Which of these 8 crystals that contain yttrium has a refractive index of 3.0, give or take 0.1? One candidate at a time, PBE calculations in Quantum ESPRESSO answer that. Structures came from an earlier relaxation with PBEsol. Based on earlier calculations, the candidates have the following band gap:

| candidate | band gap (eV) |
|---|---|
| YScGaN3 (P3m1) | 0.807 |
| YScInN3 (P3m1) | 1.188 |
| YScF6 (Fm-3m) | 6.903 |
| YAlN2 (P3m1) | 1.819 |
| YScN2 (P3m1) | 1.254 |
| YF3 (ReO3 type) | 7.314 |
| Ba2YTaO6 (Fm-3m) | 3.527 |
| YAlO3 (R-3c) | 5.143 |

For crystals that contain yttrium, earlier results suggest that a larger band gap usually comes with a lower refractive index, so the choice follows that trend.

First up is YScN2, which gives 2.7. Too low. Moving to a smaller band gap, the next candidate is YScGaN3 at 0.807 eV, giving 3.1. With that, the search is over, since this crystal meets the target within tolerance.